Among 8 crystals that contain sulfur, which one reaches a band gap of 2.0 eV, within 0.1 eV? Calculations with PBEsol in FLEUR go through them one at a time. The mean atomic mass of each candidate is already known and is listed below.

```
candidate  structure  mean atomic mass (u)
Cd2SeS         P-4m2                 83.96
Sn6SeS5         Amm2                 79.29
Sn5S4O        I4/mmm                 73.78
PbSnS2          R-3m                 97.51
RuS2            Pa-3                 55.06
Ba3CaS4        Pm-3m                 72.54
SrLi2GeS4      I-42m                 37.80
Hg4TeS3        P-43m                128.27
```

In earlier results for crystals that contain sulfur, a smaller band gap mostly came with a higher mean atomic mass, so the mean atomic mass serves as a guide. Candidate one is Sn5S4O, and it gives 0.0 eV. Too low, so the next pick has a lower mean atomic mass. That is RuS2, at 55.06 u, and it comes out at 0.5 eV. Below target. Next is SrLi2GeS4, chosen for its lower mean atomic mass (37.80 u), and it gives 2.0 eV. That is a match, which ends the search after three runs.